Calculations with PBE in VASP are used to find the biaxial strain in the (001) plane at which ZrHf2V (Imm2) has a strain normal to the plane of -1.377 %, within 0.100 %. No settings other than -1, -0.5, +0.5 and +1 % can be used for runs.

The initial calculation is performed at -1 % and yields 1.372 %. Because a crystal that is stretched in a plane usually gets thinner across it, and the value so far is too high, the search was moved to +0.5 %. A value of -0.644 % was found.

By linear estimate, the target should be reached at about +1.05 %. The next run is therefore made at +1 %, which gives -1.370 %. The tolerance is met, and the search is concluded after three runs.